At what biaxial strain in the (001) plane does the mean nearest-neighbour distance of CoPdGe2 (P2_1) come to 2.4050 Å? A result within 0.0008 Å is accepted, and each run is made with SevenNet-l3i5 in SevenNet. The settings at which a calculation may be performed are restricted to -3, -2, -1 and 0 %.

A starting value of 2.3983 Å is obtained at 0 %. The first run is made at an extreme setting and yields a value that is too low. The remaining settings all lie on one side of it, so -1 % is chosen next. The result is 2.4046 Å. The result agrees with the target within the tolerance, so the search is stopped after two runs.